### Which biaxial strain in the (001) plane gives NiPdGe2 (P2_1/c) the wanted mean nearest-neighbour distance

I looked for the biaxial strain in the (001) plane at which the mean nearest-neighbour distance of NiPdGe2 (P2_1/c) comes to 2.4355 Å, within 0.0008 Å, using SevenNet-0 in SevenNet. The available settings for runs are -1.5, 0, +1.5 and +3 %, and no others.

At 0 %, the first run gives 2.4337 Å. The value so far is too low. Since stretching a crystal usually moves its atoms apart, the next run was +1.5 %, which gave 2.4377 Å. Between the neighbouring settings 0 % and +1.5 %, the result crosses 2.4355 Å, but neither one is within the tolerance. So no available setting meets the target. The closest result is 2.4337 Å, from 0 %. Linear interpolation puts 2.4355 Å at about +0.7 %.